**A survey of crystals of space group C2/m for a chosen minimum direct gap**

The question here is which of 10 crystals of space group C2/m has a minimum direct gap of 0.840 eV, within 0.050 eV, with the minimum direct gap calculated for one candidate at a time at the r2SCAN level in VASP 6.6.1. The crystal structures used here had previously been relaxed with PBEsol.

The mean atomic mass of every candidate is already known and is listed in the following table.

```
candidate	mean atomic mass (u)
Sc4AlN5	28
Mg2CdO3	35
InAu7O4	130
Pb6Te3Se2S	151
K4CuAgP2	49
Pb7TeSe6	147
YSc4InN6	39
Cu2Ag3Cl5	63
TiMoN2O2	34
SiGe7	67
```

Among crystals of space group C2/m, earlier results indicate that a higher mean atomic mass mostly goes together with a smaller minimum direct gap, which served as a guide in selecting the next candidate.

The first calculation, for YSc4InN6, returns 1.876 eV. Too high a result leads next to InAu7O4, whose mean atomic mass of 130 u is higher, and the calculation gives 0.816 eV. As this result meets the target within the tolerance, this crystal is the one being looked for, and the search was complete after two runs.